The task is to find, among 12 crystals that contain niobium, one with an effective hole mass of 0.87 mₑ, to within 0.06 mₑ. Each candidate needs its own r2SCAN calculation in GPAW. The following table shows, for each candidate, the band gap that earlier calculations report.

| candidate | band gap (eV) |
|---|---|
| Ba4NbInO8 (C2/m) | 2.85 |
| La2TaNbO8 (P2) | 3.96 |
| Na3NbS4 (I-43m) | 2.13 |
| NbAg3Te3Se (R3m) | 1.16 |
| Nb2Pb4O9 (P-3m1) | 2.68 |
| NbFeSb (half-Heusler) | 0.75 |
| YNbNi2Sn2 (R3m) | 0.50 |
| Nb2VPO10 (Pm) | 1.26 |
| YNbO4 (Cmmm) | 2.74 |
| Na2TaNbSe6 (R3) | 0.88 |
| Li3NbS4 (P-43m) | 3.13 |
| NbCu3S2O2 (Cmm2) | 1.53 |

We pick candidates with a simple rule that holds for crystals that contain niobium: a larger band gap usually comes with a larger effective hole mass. Nb2Pb4O9 comes first, with an effective hole mass of 1.50 mₑ. The value is too high. Next is Na3NbS4, whose band gap of 2.13 eV is smaller, and the result is 0.87 mₑ. Na3NbS4 yields 0.87 mₑ and meets the target. This takes two runs in total.